This search varies the biaxial strain in the plane normal to [001] for AlN (wurtzite). The target is a shortest interatomic distance of 1.894 Å, give or take 0.002 Å. The calculations use PBE in the unnamed code. The settings available for runs are -3, -2.4, -1.8, -0.6 and 0 %, and no others.

A run at 0 % comes first. It gives 1.902 Å. So far the result is too high. Since stretching a crystal usually moves its atoms apart, the next run uses -0.6 %. The result is 1.895 Å. This is close enough to the target of 1.894 Å. The search is complete.